In this section, the biaxial strain in the (001) plane was sought at which the minimum direct gap of Y2C3N6 (C2/m) reached 8.93 eV to within 0.01 eV. The runs were made with LC-ωPBE in the unnamed plane-wave code. Calculations could be performed at -2.4, -1.2, 0, +1.2 and +2.4 %, and at these settings alone.

A first run was made at 0 %. It gave 8.97 eV.

The value was too high. Since one run alone did not indicate the direction, a second one followed at +1.2 %, giving 9.00 eV.

A linear estimate from the last two runs placed the target near −1.6 %. The run was made at the nearest available setting, −1.2 %, and gave 8.93 eV.

With this value inside the tolerance, the search was complete after three runs.